We searched for the strain along [110] under uniaxial stress at which the volume per atom of K3Bi (Fm-3m) equals 40.232 Å³ to within 0.030 Å³. All runs used r2SCAN as implemented in VASP. The calculations are limited to -1, 0, +1 and +2 %.

The starting point was -1 %, which gave 39.693 Å³.

So far the result is too low. It is known that stretching a crystal usually gives it more volume. The search therefore moves to 0 %. There the value is 39.857 Å³.

Drawing a straight line through the last two results gives about +2.3 % for the target. The closest setting available, +2 %, gave 40.218 Å³.

This meets the tolerance. In total, the search required three runs.